Search over strain along [0001] under uniaxial stress for a set volume per atom in MnS (R-3m)

For MnS (R-3m), the question is which strain along [0001] under uniaxial stress gives a volume per atom of 16.95 Å³, to within 0.01 Å³. It is answered with PBE calculations in VASP. The choice of setting is confined to -0.8, 0, +0.8 and +1.6 %.

First run: 16.88 Å³ at 0 %.

The value so far is too low. Since stretching a crystal usually gives it more volume, the next setting is +0.8 %, which gives 16.94 Å³.

The result is close enough to the target, and no further runs are needed.